The volume per atom of Si5GeN8 (Pm) as the biaxial strain in the (100) plane is varied

This section finds the biaxial strain in the (100) plane that gives Si5GeN8 (Pm) a volume per atom of 10.215 Å³, within 0.020 Å³. All runs used r2SCAN as implemented in the unnamed plane-wave code. Only -3.6, -2.4, -1.2 and 0 % are available as settings for the runs.

We started at −2.4 %. This gives 10.374 Å³.

The current result is too high. Because stretching a crystal usually gives it more volume, the search moved to −3.6 %, which gave 10.208 Å³. This is within the tolerance, and the search ends.